Which pressure gives ZrVN2 (R-3m) a density of 7.00 g/cm³, within 0.01 g/cm³? Runs with r2SCAN in VASP settle it. Runs are possible only at the following settings: 0, 2, 4, 6 and 8 GPa.

First run: 4 GPa, result 6.91 g/cm³. 6 GPa comes next, because pressure raises the density and the value so far is too low. It gives 6.95 g/cm³. A straight line through the two latest runs points to about 8.5 GPa. The run at 8 GPa, closest to it, gives 7.00 g/cm³. The result lies within the tolerance, so no further run is needed.